Among 9 crystals of space group Pm, we want one whose density of states near the Fermi level is 0.26 states/eV per atom, within 0.01 states/eV per atom. The density of states near the Fermi level is calculated for each candidate in turn, with PW91 in SIESTA 5.4.2. Structural relaxation was done separately and earlier, with PBEsol. For reference, the known values of mean atomic mass are:

| candidate | mean atomic mass (u) |
|---|---|
| NaHfAl4 | 51.57 |
| NiPtIr2Si4 | 93.82 |
| TaVS5 | 56.03 |
| Fe3CoB4 | 33.71 |
| BaCaSb4 | 110.74 |
| NbMo3As4 | 85.06 |
| NaLuAl4 | 50.98 |
| NaZrAl4 | 37.02 |
| NaScAl4 | 29.31 |

The choice is guided by earlier results for crystals of space group Pm, where a higher mean atomic mass usually came with a lower density of states near the Fermi level.

First up is Fe3CoB4, with a density of states near the Fermi level of 0.67 states/eV per atom. That is too high, so we move to a crystal with a higher mean atomic mass: BaCaSb4, at 110.74 u. It gives 0.26 states/eV per atom. That matches the target of 0.26 states/eV per atom, and the search ends with this crystal.